Using PET-OMat-S in UPET 0.3.1, I calculate the elastic constant C13 of one candidate at a time, looking among 8 crystals that contain gallium for a value of 92 GPa within 3 GPa.

The table below lists the volume per atom of every candidate, taken from earlier calculations.

| candidate | structure | volume per atom (Å³) |
|---|---|---|
| YGaIn2O6 | P-6m2 | 13.564 |
| Ga2TlP3 | I-4m2 | 23.164 |
| NbGa2Ni9 | P4/mmm | 11.723 |
| Y5Ga2N7 | R3m | 16.585 |
| Al5GaN6 | P-6m2 | 10.209 |
| Ga7SbAs6 | I-4m2 | 24.678 |
| GaIn7Sb7As | R3m | 34.890 |
| Al2GaSbAs2 | I-4m2 | 25.788 |

Within crystals that contain gallium, earlier results link a larger volume per atom to a lower elastic constant C13 in most cases. I let this steer the search.

Starting with Ga2TlP3, I obtain 46 GPa. Too low. I pick YGaIn2O6, with a smaller volume per atom of 13.564 Å³, and get 92 GPa. It matches the target of 92 GPa, and I stop after two runs.